The aim was to find, among 12 crystals of space group Cmmm that contain oxygen, a crystal whose minimum direct gap equals 2.050 eV to within 0.100 eV. Each candidate was calculated in turn using PBEsol in VASP 6.6.1. Values of formation energy for each candidate, taken from earlier calculations, are listed below.

```
candidate   formation energy (eV/atom)
ScTaO4                           −3.24
CdPt3O6                          −0.77
BaCa2Ti3O9                       −3.21
ZnPt3O6                          −0.80
HgPt3O6                          −0.60
ZrSnO4                           −2.63
TiGe3O8                          −2.10
La4NiO8                          −2.89
BaCaZr2O6                        −3.33
InPO4                            −1.68
TiSi3O8                          −2.84
Sr3ZrSn2O9                       −2.67
```

In previous work on crystals of space group Cmmm that contain oxygen, crystals with a higher formation energy were found for the most part to have a smaller minimum direct gap. This observation informed the order in which candidates were examined. ZnPt3O6 was calculated first, with a minimum direct gap of 0.346 eV. To raise the value, a candidate with a lower formation energy was selected. ZrSnO4, with −2.63 eV/atom, gave 2.120 eV. As the value lies within the tolerance, this is the crystal sought, found after two runs.